**Selection among crystals of space group F-43m by density**

Among 14 crystals of space group F-43m, one with a density of 9.2 g/cm³ to within 0.3 g/cm³ is sought. Candidates are calculated one after another, using PBE in VASP.

The mean atomic mass of each candidate is already known and is listed below.

\begin{tabular}{lr}
\hline
candidate & mean atomic mass (u) \\
\hline
GaW4S8 & 81.66 \\
Mg2SeS & 39.91 \\
MnGaPtRu & 105.20 \\
HfSiO4 & 45.10 \\
GeSnPb8C6 & 120.06 \\
LaTiAlSnO6 & 42.85 \\
LaTiAlGeO6 & 38.24 \\
Ni2AuSn & 108.27 \\
AlCu2Ru & 63.79 \\
TiCu2Pt & 92.51 \\
LaTiAlPbO6 & 51.70 \\
CeCdNi4 & 81.22 \\
GaAlAs2 & 61.64 \\
Al4CdCuO8 & 29.42 \\
\hline
\end{tabular}

For crystals of space group F-43m, earlier results indicate that the density is mostly higher where the mean atomic mass is higher. This trend is used to select the next candidate.

The first candidate is LaTiAlPbO6, with a calculated density of 7.3 g/cm³. As the result lies below the target, AlCu2Ru is chosen next for its higher mean atomic mass of 63.79 u. It yields 8.2 g/cm³. From the last two results, a linear estimate locates the target at a mean atomic mass of about 77.22 u. CeCdNi4, at 81.22 u, is the closest candidate left and gives 9.1 g/cm³. The value is within the tolerance of the target, so this is the crystal that was looked for, and three runs were needed.